## Adjusting biaxial strain in the (100) plane to reach a chosen volume per atom in In6Sb3As2P (Cm)

Task: find the biaxial strain in the (100) plane at which the volume per atom of In6Sb3As2P (Cm) reached 26.594 Å³, within 0.040 Å³. Calculations were run with r2SCAN in VASP 6.6.1. Settings available for the runs: -1, -0.5, 0, +0.5 and +1 %. Nothing in between could be run.

Run 1 was made at 0 % and gave 26.224 Å³. The value so far was too low. Since stretching a crystal usually gives it more volume, the next run used +0.5 %, on the side this pointed to, and gave 26.415 Å³.

A linear estimate placed the target at about +0.97 %. The run was made at +1 % instead, as the nearest possible setting, and gave 26.621 Å³. The result lay within the tolerance, so the search stopped there.